We looked for a band gap of 1.9 eV, within 0.1 eV, among 12 crystals that contain oxygen. One candidate at a time was calculated with LDA in VASP 6.6.1.

The table below lists the formation energy of each candidate, taken from earlier calculations.

```
candidate,formation energy (eV/atom)
SrTiAl2O6 (R32),-3.25
K2TaNbO6 (R3m),-3.01
BaGeCO (P3m1),-0.73
In2TeO (Ama2),-0.60
MnBiO4 (Cmcm),-1.64
CoHgPd2O4 (C2/m),-0.73
WTeSe3O3 (Cmm2),-0.62
SrCaHf2O6 (P4/mmm),-3.71
YAlO3 (P6_3/mmc),-3.68
LiTa2AgO6 (R3),-2.66
TiVPb2O6 (P4/mmm),-2.46
Sc2MnAlO6 (P4/mmm),-2.87
```

For crystals that contain oxygen, earlier results indicate that the band gap is mostly smaller where the formation energy is higher. The choice of candidates follows this trend.

We started with MnBiO4, which gave 0.0 eV. The last result fell short of the target. We therefore moved to a lower formation energy and calculated K2TaNbO6 (-3.01 eV/atom), obtaining 1.8 eV. It is therefore the crystal that was looked for. The search required two runs.